At which pressure does the lattice parameter a of Ag2CO3 (C2/m) come to 9.1244 Å, within 0.0100 Å? I tried to answer this with r2SCAN calculations in VASP 6.6.1. Only the following settings could be computed: 0, 2.5, 5 and 7.5 GPa.

My first run, at 0 GPa, gives 9.1769 Å.
So far the value was too high. It is well established that pressure usually shortens the lattice parameters, so the next setting to try was 5 GPa, and it gave 9.1047 Å.
Fitting a straight line to the last two runs points to about 3.6 GPa. The nearest setting, 2.5 GPa, gives 9.1596 Å.
The search finishes without a match. The target of 9.1244 Å falls between the results for the neighbouring settings 2.5 GPa and 5 GPa, yet both miss it by more than the tolerance. I would pick 5 GPa, at 9.1047 Å, as the closest, and a straight line between the two results crosses the target at roughly 4.1 GPa.